This section looks for the pressure that gives VHI (P6_3/mmc) a lattice parameter c of 7.02 Å, within 0.02 Å. All runs use PET-OMat-S in UPET 0.3.1. Calculations are available only at 0, 2, 4 and 8 GPa.

The search starts at 0 GPa. The result is 7.12 Å. A result that is too high calls for a change of setting. The change is chosen because pressure usually shortens the lattice parameters. 4 GPa is taken next. It yields 6.89 Å. The straight line through the last two points gives 1.7 GPa. The nearest possible setting is 2 GPa. There the value is 7.01 Å. The target of 7.02 Å is reached within the tolerance. The search ends after three runs.